Calculations with HSE06@PBE (GPAW 26.7.0) are used to find the pressure that brings the minimum direct gap of SiC (zinc blende) to 5.80 eV, within 0.01 eV. Geometries were taken from a preceding PBEsol relaxation. Calculations are available only at the following settings: 0, 5, 10 and 20 GPa.

The first run, at 0 GPa, gives 5.77 eV. With the first result, obtained at the end of the range, lying below the target, the remaining candidates all lie on one side. 10 GPa follows and yields 5.83 eV. The linear estimate is 5.0 GPa. The nearest setting, 5 GPa, is calculated next and gives 5.80 eV. As this is within tolerance of the target value, no further runs are needed.